## A crystal with a set maximum zone-centre phonon frequency without LO shift among crystals that contain sulfur

Which of 13 crystals that contain sulfur has a maximum zone-centre phonon frequency without LO shift of 416.6 cm⁻¹, within 7.0 cm⁻¹? The maximum zone-centre phonon frequency without LO shift is calculated for one candidate at a time, with rVV10 in the unnamed code.

Known mean nearest-neighbour distances from earlier calculations, listed by candidate:

```
candidate    structure  mean nearest-neighbour distance (Å)
H12C22SN2O2        P-1                               1.2067
SnS2              R-3m                               2.6191
TiTeS             P3m1                               2.5602
WS2                R3m                               2.4402
GeS2              Ibam                               2.2679
GaHgSeS          P-6m2                               2.5079
HgGeS             P3m1                               2.8258
CdSnS2           P-6m2                               2.5877
ZnS          rock salt                               2.5731
SnS               Pnma                               2.6840
HfS2             Fd-3m                               2.5700
Sc2GeS4            R3m                               2.5230
SnS2         CdI2 type                               2.6241
```

For crystals that contain sulfur, earlier results link mean nearest-neighbour distance and maximum zone-centre phonon frequency without LO shift. A larger mean nearest-neighbour distance mostly means a lower maximum zone-centre phonon frequency without LO shift. The next candidate is chosen on that basis.

Candidate 1 is TiTeS. The calculated maximum zone-centre phonon frequency without LO shift is 329.8 cm⁻¹.

That is too low. Next comes a crystal with a smaller mean nearest-neighbour distance: Sc2GeS4, at 2.5230 Å. It gives 348.6 cm⁻¹.

The result is below the target. WS2 has a smaller mean nearest-neighbour distance (2.4402 Å) and is tried next. It gives 412.1 cm⁻¹.

The target was 416.6 cm⁻¹. This crystal meets it. No further candidates are needed.